The task is to identify which of 13 crystals that contain cadmium has a Young's modulus of 31 GPa, within 5 GPa. The Young's modulus is calculated for one candidate at a time with PBEsol in Quantum ESPRESSO.

The candidates and their formation energy, as obtained in earlier calculations, are listed in the table below.

| candidate | formation energy (eV/atom) |
|---|---|
| ZnAl4CdO8 (F-43m) | -2.588 |
| MgCd3 (Cu3Au type) | -0.065 |
| AlCdCuHgSe4 (I-4) | -0.484 |
| ZnCdTe2 (P3m1) | -0.356 |
| ZnBe2CdO4 (Pm) | -1.879 |
| SrCd3O4 (Pm-3m) | -1.475 |
| CdHgSeS (P3m1) | -0.369 |
| MgSc6CdC2 (Fm-3m) | -0.417 |
| Zn2Cd2SeS3 (P3m1) | -0.664 |
| ZnCd3TeSe2S (Amm2) | -0.483 |
| MgBeCdS3 (P3m1) | -0.941 |
| ZnGa4CdO8 (F-43m) | -1.779 |
| ZrCd3 (Cu3Au type) | -0.141 |

Earlier results for crystals that contain cadmium show that those with a higher formation energy mostly have a lower Young's modulus. This guides the choice of the next candidate.

Starting with ZnAl4CdO8, the calculation yields a Young's modulus of 211 GPa.

To lower the result, the next crystal has a higher formation energy: ZrCd3, at -0.141 eV/atom. Its calculation gives 96 GPa.

With the result too high, a candidate with a higher formation energy is selected, namely MgCd3 at -0.065 eV/atom. It yields 33 GPa.

This satisfies the target: MgCd3 gives 33 GPa. The search ends here.